**TiSi2C3 (P3m1): finding the strain along [0001] under uniaxial stress that gives the wanted volume per atom**

At which strain along [0001] under uniaxial stress does the volume per atom of TiSi2C3 (P3m1) reach 11.170 Å³, within 0.010 Å³? I answered this with r2SCAN calculations in VASP 6.6.1. Runs are possible at -3, -2, -1 and 0 % and at no other settings.

The first run, at 0 %, gives 11.243 Å³. The result so far is too high. Since stretching a crystal usually gives it more volume, I moved to -2 %, which gives 11.099 Å³. From a linear estimate over the last two runs, the target should be near -1.0 %. The nearest setting I can use is -1 %: 11.170 Å³. That is within the tolerance, so the search ends here.

Below is the full list of runs, in the same order as I carried them out.

| strain (%) | volume per atom (Å³) |
|---|---|
| 0 | 11.243 |
| -2 | 11.099 |
| -1 | 11.170 |